### Determination of the biaxial strain in the (0001) plane that sets the strain normal to the plane of GaBP2 (P3m1)

Target: a strain normal to the plane of 0.467 % for GaBP2 (P3m1), within 0.100 %. Variable: biaxial strain in the (0001) plane. Method: SevenNet-l3i5 in SevenNet. The settings at which a run can be performed are -2, -1, +1 and +2 %, and no intermediate values are available.

A first calculation at +1 % gives -0.444 %. With the result too low, the search turns to the side indicated by physics: a crystal that is stretched in a plane usually gets thinner across it. Accordingly, -1 % is run next and returns 0.510 %. The value is within the tolerance. The search ends. Interpolated between the calculated points, exactly 0.467 % lies at about -0.91 %.